Goal: a bulk modulus of 201.89 GPa (tolerance 1.00 GPa) for NbP (I4_1md), by adjusting the share of Nb replaced by Ta. Method: PET-OMAD-S in UPET 0.3.1. My runs are restricted to a fixed set of settings, namely 0, 25, 50, 75 and 100 %.

Starting point: 50 %, result 189.25 GPa. The value is below the target. To find the direction, I tried 100 %, which gave 202.19 GPa.

The result lies within the tolerance of the target, so no further runs are needed. The exact target of 201.89 GPa corresponds to roughly 98.8 %, interpolated between the runs.